## Computational search for a given net spin moment per atom in films with (10-10) faces

Among 11 films with (10-10) faces, one with a net spin moment per atom of 1.66 μB, within 0.06 μB, is sought. The net spin moment per atom is calculated for one candidate at a time at the PBE level with VASP.

For each candidate, the mean nearest-neighbour distance obtained in earlier calculations is summarised in the table below.

\begin{tabular}{lrrr}
\hline
candidate & crystal structure & film & mean nearest-neighbour distance (Å) \\
\hline
Ni3Cu(10-10) & – & 9 Å, Cu at the surface & 2.4757 \\
VP(10-10) & NiAs type & 8.1 Å & 2.3470 \\
CoRu(10-10) & P-3m1 & 9.2 Å & 2.4813 \\
MnBi(10-10) & NiAs type & 7.5 Å & 2.7921 \\
FeTe(10-10) & NiAs type & 10.7 Å & 2.5693 \\
Ta4V2C3(10-10) & – & 8 Å, V at the surface & 2.1149 \\
Co2Pd(10-10) & P6\_3/mmc & 7.2 Å & 2.4154 \\
Co(10-10) & hcp & 13.0 Å & 2.4500 \\
MnTe(10-10) & NiAs type & 14.6 Å & 2.8156 \\
MnSb(10-10) & NiAs type & 10.6 Å & 2.7179 \\
FeNi(10-10) & R-3m & 3.6 Å & 2.4075 \\
\hline
\end{tabular}

For films with (10-10) faces, it is known from earlier results that the net spin moment per atom is mostly larger where the mean nearest-neighbour distance is larger. This relation is applied when candidates are chosen.

The first candidate, Ni3Cu(10-10), yields a net spin moment per atom of 0.42 μB. A larger mean nearest-neighbour distance is sought next because the value is too low, and MnTe(10-10), with a mean nearest-neighbour distance of 2.8156 Å, gives 2.06 μB. Linear estimation based on the last two results indicates a mean nearest-neighbour distance of roughly 2.7327 Å. The candidate nearest to this, MnSb(10-10) at 2.7179 Å, results in 1.66 μB. With this value, the target of 1.66 μB is reached, and this crystal was taken as the answer after three runs.